The isotropic strain is sought at which the band gap of SrTiO3 (cubic perovskite) comes to 1.78 eV (tolerance 0.01 eV). Method: PBE in the unnamed plane-wave code. Runs can be made at 0, +1.2, +1.8, +2.4 and +3 % only.

The run at 0 % comes out at 1.84 eV.

Since the first run, at an end setting, already gave a value that is too high, only one side is left. Next: +1.2 %, giving 1.77 eV.

This is within the tolerance of the target, so the search ends.